### The biaxial strain in the (11-20) plane required for a target maximum zone-centre phonon frequency without LO shift in V2MnCoAs2 (R3m)

The aim was to find the biaxial strain in the (11-20) plane for which the maximum zone-centre phonon frequency without LO shift of V2MnCoAs2 (R3m) equals 368 cm⁻¹ within 2 cm⁻¹. All runs used PBE in the unnamed code. Calculations are available only at the following settings: -4.5, -3, -1.5 and 0 %.

The first setting, 0 %, gives a value of 332 cm⁻¹. A value below the target at the limiting setting restricted the search to the settings on the opposite side. Accordingly, -1.5 % was chosen for the second run, and it gave 342 cm⁻¹. From a linear estimate based on the last two runs, the target should be reached near -5.4 %. The run at -4.5 %, the nearest available setting, gives 368 cm⁻¹. The result is within the tolerance, so no further runs were required.